## Setting the mean nearest-neighbour distance of MgZnF4 (Cmmm) by biaxial strain in the (001) plane

For MgZnF4 (Cmmm), which biaxial strain in the (001) plane gives a mean nearest-neighbour distance of 1.9689 Å within 0.0020 Å? Calculations with PET-OMAD-S in UPET 0.3.1 answer this. We can run at -2.25, -1.5, -0.75 and 0 % and at no other setting.

The first run is at 0 %. It gives 2.0029 Å. Current result: too high. From physics, stretching a crystal usually moves its atoms apart. So the search moves to -1.5 %. Result: 1.9814 Å. The last two points, joined by a straight line, hit the target near -2.37 %. Next run: -2.25 %. Result: 1.9681 Å. The target was 1.9689 Å. This result is within the tolerance, so the search stops.

The runs above are summarized in the table below, oldest first.

```
strain (%)	mean nearest-neighbour distance (Å)
0	2.0029
-1.5	1.9814
-2.25	1.9681
```